Below, 9 films with (100) faces that contain silicon are examined one at a time until one has a density of states near the Fermi level within 0.03 states/eV per atom of 0.53 states/eV per atom. Each density of states near the Fermi level is calculated with LDA in VASP 6.6.1.

The table below lists the mean nearest-neighbour distance of each candidate, taken from earlier calculations.

```
candidate,crystal structure,film,mean nearest-neighbour distance (Å)
PtIrSi2(100),–,"7 Å, Ir at the surface",2.3386
Pt2IrRuSi4(100),–,"7 Å, Ru at the surface",2.3310
WMoSi4(100),C2/m,3.9 Å,2.4800
NiIr2Si6(100),Immm,3.9 Å,2.3124
Ti2Ni2SiGe(100),Pmn2_1,7.3 Å,2.3396
NiSi(100),Pnma,10.1 Å,2.2470
Ce2SiGe(100),Pmn2_1,3.9 Å,2.6819
TiTaSi4(100),Pmma,3.6 Å,2.4417
Hf2Si(100),I4/mcm,9.7 Å,2.6620
```

For films with (100) faces that contain silicon, earlier results suggest that a larger mean nearest-neighbour distance usually comes with a higher density of states near the Fermi level, and the search follows this.

1. For the first candidate, TiTaSi4(100), the density of states near the Fermi level comes out as 0.73 states/eV per atom.
2. The value is too high, which points to a smaller mean nearest-neighbour distance. The next choice, Ti2Ni2SiGe(100) at 2.3396 Å, yields 1.01 states/eV per atom.
3. Ti2Ni2SiGe(100) moves the result away from the target, against what its mean nearest-neighbour distance would suggest. The search continues with this in mind. Since the result exceeds the target, the next choice is NiSi(100), whose mean nearest-neighbour distance of 2.2470 Å is smaller. It yields 0.42 states/eV per atom.
4. A straight line through the last two results puts the target at a mean nearest-neighbour distance of about 2.2643 Å. Of the remaining candidates, NiIr2Si6(100) comes nearest (2.3124 Å), and it gives 0.54 states/eV per atom.

The search therefore ends with this crystal.